This section determines the biaxial strain in the (110) plane that gives GaSb (zinc blende) a volume per atom of 28.2 Å³, within 0.1 Å³, from PBEsol calculations in Quantum ESPRESSO 7.5. The available settings are limited to -1, 0, +1 and +2 %.

We start at 0 % and obtain 28.5 Å³. So far the result is too high. From physics, stretching a crystal usually gives it more volume. This points to -1 %, and the run gives 28.1 Å³. This lies within the tolerance of the target, and the search ends here.